Target density of Co2NiRuSi8 (Cmmm) and the pressure that yields it

Using VASP with PBEsol, we locate the pressure at which Co2NiRuSi8 (Cmmm) reaches a density of 5.49 g/cm³ to within 0.01 g/cm³. The available settings are limited to 0, 2.5, 5, 7.5 and 10 GPa.

The search begins at 0 GPa, which gives 5.28 g/cm³.

The current value is too low. Since pressure raises the density, the next run uses 5 GPa and gives 5.42 g/cm³.

A linear estimate from the last two runs places the target near 7.5 GPa. We run the closest available setting, 7.5 GPa, and obtain 5.48 g/cm³.

This lies within the tolerance of the target, and the search ends here.